Calculations with r2SCAN in VASP are used to find out at which thickness of a film with (001) faces the ionisation energy of MgF2 (rutile) equals 7.943 eV, to within 0.020 eV. Before these calculations, the structures had been relaxed with a different method, PBEsol. No run can be made at settings other than 4.6, 7.6, 10.7 and 13.7 Å.

The search starts at 7.6 Å, where the result is 8.213 eV.

The value so far is too high, but one run gives no direction. A second run at 4.6 Å gives 7.955 eV.

That is close enough to the target of 7.943 eV, and the search stops after two runs.